Goal: an ionisation energy of 6.458 eV, within 0.200 eV, among 12 films with (0001) faces. Method: r2SCAN in GPAW 26.7.0, applied to one candidate after another.

The band gap of every candidate is known from earlier calculations. Here they are.

| candidate | crystal structure | film | band gap (eV) |
|---|---|---|---|
| In2O3(0001) | R-3c | 12.1 Å | 1.802 |
| GaAs(0001) | R-3m | 6.7 Å | 1.106 |
| Si2Ge2Br(0001) | – | 13 Å, H-capped, Br at the surface | 0.675 |
| LuOF(0001) | R-3m | 6.2 Å | 4.988 |
| SiSn(0001) | P-6m2 | 7.0 Å, H-capped | 0.758 |
| Lu2S3(0001) | R-3c | 9.0 Å | 2.927 |
| Sn(0001) | P6_3/mmc | 11.4 Å, H-capped | 0.174 |
| Te(0001) | P3_121 | 6.0 Å | 0.326 |
| Sr3CrN3(0001) | P6_3/m | 5.2 Å | 0.496 |
| Bi(0001) | R-3m | 3.9 Å | 0.737 |
| ScInO3(0001) | R-3 | 9.6 Å | 3.484 |
| Na3Bi(0001) | P6_3/mmc | 4.8 Å | 0.570 |

The trend holds within films with (0001) faces. Earlier results link a larger band gap to a higher ionisation energy in most cases. So the band gap guides the choice. The first candidate is Bi(0001). Its ionisation energy comes out as 4.840 eV. Below the target, so we move to a larger band gap. In2O3(0001) (1.802 eV) yields 6.398 eV. This is the crystal we wanted. No further candidates are needed.